We look among 11 crystals of space group Pmmm for a density of states near the Fermi level of 0.75 states/eV per atom, within 0.03 states/eV per atom. The density of states near the Fermi level is computed for a single candidate at a time, using PBE in SIESTA 5.4.2.

Past calculations have worked out the volume per atom for each of these crystals. The table below collects them.

| candidate | volume per atom (Å³) |
|---|---|
| CoNiCuPt | 12.558 |
| CoNiPdPt | 13.398 |
| Cu3TeC | 15.767 |
| Hf2TiTaSi4 | 16.544 |
| Ti3TaSi4 | 15.081 |
| CoNiIrW | 12.897 |
| Ti2NbVSi4 | 14.696 |
| TaCoNiIr | 13.239 |
| Cu3SeC | 14.087 |
| CoCu3 | 11.661 |
| NiCuRu2 | 12.707 |

Earlier results give a useful hint, at least for crystals of space group Pmmm. The volumes per atom and densities of states near the Fermi level mostly move in opposite directions. So a candidate with a larger volume per atom likely has a lower density of states near the Fermi level. The first candidate is CoCu3. Its density of states near the Fermi level comes out at 0.86 states/eV per atom. To bring the value down, we need a larger volume per atom. NiCuRu2 has 12.707 Å³ and gives 1.24 states/eV per atom. Against expectation, NiCuRu2 moved the value away from the target. The volume per atom is only part of the story. We keep looking. To bring the value down, we need a larger volume per atom. Ti3TaSi4 has 15.081 Å³ and gives 0.61 states/eV per atom. A straight line through the last two results puts the target at a volume per atom of about 14.553 Å³. Of the crystals left, Ti2NbVSi4 comes closest, at 14.696 Å³. It gives 0.62 states/eV per atom. The result is below the target. We turn to a crystal with a smaller volume per atom: Cu3SeC, at 14.087 Å³. Its result is 0.75 states/eV per atom. That matches the target of 0.75 states/eV per atom. The search ends here, after five runs.